Using PBE+D3(BJ) in the unnamed code, we search for the share of N replaced by P at which the volume per atom of AlBN2 (Imm2) equals 15.310 Å³ within 0.400 Å³. Only the settings 0, 25, 62.5, 75 and 100 % are available for runs.

At 25 %, the first run gives 11.585 Å³. The value is too low, but a single run cannot tell which way to move. At 75 % we get 15.450 Å³. This is within tolerance of the target, so the search ends.